# Search among films with (10-10) faces for a specified value of the surface energy

The task is to identify which of 10 films with (10-10) faces has a surface energy of 0.53 J/m² within 0.06 J/m². Candidates are calculated one after another with CHGNet 0.3.0, using the chgnet package.

For each candidate, the mean nearest-neighbour distance has been obtained in earlier calculations. These values are collected in the table below.

| candidate | crystal structure | film | mean nearest-neighbour distance (Å) |
|---|---|---|---|
| ZnSe(10-10) | wurtzite | 7.0 Å | 2.41 |
| MgZnSe2(10-10) | P6_3mc | 3.6 Å | 2.43 |
| NbReSi(10-10) | P-62m | 5.9 Å | 2.51 |
| Y(10-10) | hcp | 9.3 Å | 3.47 |
| ZrTi2C3(10-10) | P-3m1 | 5.5 Å | 2.04 |
| CrSb(10-10) | NiAs type | 10.4 Å | 2.73 |
| FeGe(10-10) | P6/mmm | 10.0 Å | 2.41 |
| CrTe(10-10) | NiAs type | 10.7 Å | 2.79 |
| Ta2N(10-10) | P-31m | 4.6 Å | 2.11 |
| FeTe(10-10) | NiAs type | 3.6 Å | 2.63 |

The choice of the next candidate was guided by earlier results for films with (10-10) faces, according to which the surface energy mostly falls as the mean nearest-neighbour distance rises. The search is started with CrTe(10-10), which gives 0.16 J/m². As the value falls short of the target, a candidate with a smaller mean nearest-neighbour distance is chosen, namely NbReSi(10-10) (2.51 Å), which yields 1.43 J/m². A linear estimate from the two most recent results points to a mean nearest-neighbour distance of about 2.71 Å. The nearest remaining candidate is CrSb(10-10), with 2.73 Å, for which 0.57 J/m² is obtained. This crystal is thus the one sought, and no further candidates were calculated. In total, three runs were made.